Which isotropic strain gives K3Sb (P6_3/mmc) the required band gap

We search for the isotropic strain that brings the band gap of K3Sb (P6_3/mmc) to 0.52 eV within 0.01 eV, using PBEsol in the unnamed plane-wave code. We can run calculations only at -3, -2.25, -1.5, -0.75 and 0 %.

Starting at 0 %, the result is 0.43 eV. The search opens at the extreme end of the range, and the result there is too low. That leaves settings on one side only. We run -1.5 % next and obtain 0.49 eV. The linear estimate from the last two runs puts the target near -2.25 %. We run the closest setting, -2.25 %, and get 0.52 eV. This lies within the tolerance around the target of 0.52 eV, so the search stops after three runs.